Suppose we need an electron affinity of 3.839 eV, within 0.040 eV, and have 10 films with (11-20) faces to choose from. Using r2SCAN in the unnamed plane-wave code, we calculate the electron affinity of one candidate after another.

We start from the band gap values of the candidates, which come from earlier calculations:

<table>
<tr><th>candidate</th><th>crystal structure</th><th>film</th><th>band gap (eV)</th></tr>
<tr><td>MgZn4Te5(11-20)</td><td>R3m</td><td>4.3 Å</td><td>2.5</td></tr>
<tr><td>ZnSiO3(11-20)</td><td>R-3</td><td>4.8 Å</td><td>3.4</td></tr>
<tr><td>Mg4Se3S(11-20)</td><td>P-6m2</td><td>8.9 Å</td><td>2.9</td></tr>
<tr><td>GaInBiAs(11-20)</td><td>R3m</td><td>13.2 Å</td><td>0.5</td></tr>
<tr><td>AlGa4As5(11-20)</td><td>R3m</td><td>8.0 Å</td><td>1.3</td></tr>
<tr><td>ZnCdSe2(11-20)</td><td>R3m</td><td>10.3 Å</td><td>1.9</td></tr>
<tr><td>MgHgTe2(11-20)</td><td>R3m</td><td>6.9 Å</td><td>1.6</td></tr>
<tr><td>MgCdS2(11-20)</td><td>P3m1</td><td>12.2 Å</td><td>2.8</td></tr>
<tr><td>GaAlAs2(11-20)</td><td>P3m1</td><td>8.0 Å</td><td>1.8</td></tr>
<tr><td>Si3Ge2SnC2(11-20)</td><td>P3m1</td><td>9.0 Å</td><td>0.2</td></tr>
</table>

We can use a trend from earlier results: in films with (11-20) faces, a larger band gap usually comes with a smaller electron affinity.

Candidate one is MgZn4Te5(11-20), and its electron affinity is 3.131 eV.

The result is below the target, so we move to a smaller band gap. The crystal AlGa4As5(11-20), at 1.3 eV, gives 3.965 eV.

Fitting a straight line to the last two points suggests a band gap of about 1.5 eV. The candidate closest to that is MgHgTe2(11-20) (1.6 eV): 3.858 eV.

This crystal meets the target within the tolerance, and the search ends after three runs.